We search 10 films that contain lead for a crystal whose electron affinity is 3.592 eV to within 0.070 eV. Each candidate is calculated separately with HSE06@PBE, using GPAW. The structures were not relaxed with the method used for these calculations. They come from an earlier relaxation with PBE. For each candidate, the band gap is available from earlier calculations:

| candidate | crystal structure | film | band gap (eV) |
|---|---|---|---|
| Pb2TeS(110) | P4/mmm | 9.5 Å | 0.61 |
| CsPbBr3(010) | Pnma | 4.7 Å | 4.65 |
| CaPbB4C4(100) | I422 | 8.1 Å | 0.84 |
| Pb2SeS(100) | Pmmn | 8.6 Å | 1.86 |
| PbSeO3(001) | P2_1/m | 12.8 Å | 4.45 |
| Pb3SeS2(100) | Imm2 | 8.6 Å | 1.77 |
| WPbO4(001) | I4_1/a | 6.1 Å | 4.93 |
| Cs2PbCl6(110) | Fm-3m | 7.7 Å | 2.74 |
| SnPbSeS(11-20) | R3m | 10.7 Å | 0.96 |
| Pb3Te2Se(10-10) | P-3m1 | 3.9 Å | 0.59 |

For films that contain lead, earlier results suggest that the electron affinity is mostly smaller where the band gap is larger. We use this as a guide. The first candidate is CaPbB4C4(100), and its electron affinity comes out as 3.848 eV. This is too high, so we move to a crystal with a larger band gap: SnPbSeS(11-20), with 0.96 eV. It gives 3.801 eV. Because the last result is too high, the next choice is Pb3SeS2(100), a crystal with a larger band gap (1.77 eV). It gives 3.433 eV. The outcome of this search is negative. Based on the results in hand and on the rule that steered the choice of candidates, we expected the right crystal to have a band gap somewhere between 0.96 eV and 1.77 eV. The remaining candidates all lie outside that range, so no further run was set up. Of the crystals computed, Pb3SeS2(100) gave the nearest value, 3.433 eV.